Which of 12 crystals of space group P6_3/mmc has a density of 4.748 g/cm³, within 0.400 g/cm³? To answer this, rSCAN calculations in VASP were run for one candidate at a time.

The mean atomic mass of each candidate was already known and is listed below.

| candidate | mean atomic mass (u) |
|---|---|
| TaMoN2 | 76.2 |
| YN | 51.5 |
| Ag3Sb | 111.3 |
| Si | 28.1 |
| MgS2 | 29.5 |
| ScN | 29.5 |
| Al | 27.0 |
| Ru3W | 121.8 |
| MgTe2 | 93.2 |
| Ge | 72.6 |
| Pd2Si | 80.3 |
| MgSe2 | 60.7 |

Among crystals of space group P6_3/mmc, a higher mean atomic mass had mostly gone with a higher density in earlier results. The search used this as a guide, within crystals of space group P6_3/mmc only. Candidate 1, Ag3Sb, gave a density of 8.804 g/cm³. Since the value exceeded the target, Pd2Si was chosen for its lower mean atomic mass of 80.3 u. Its result was 9.426 g/cm³. For Pd2Si, the value went the wrong way despite the rule of thumb. The mean atomic mass alone did not decide the outcome, and the search went on. Since the value exceeded the target, MgS2 was chosen for its lower mean atomic mass of 29.5 u. Its result was 2.412 g/cm³. Linear estimate of the mean atomic mass at the target: about 46.4 u. Nearest remaining candidate: YN (51.5 u). Result: 5.000 g/cm³. This was the crystal sought, and the search for 4.748 g/cm³ ended after four runs.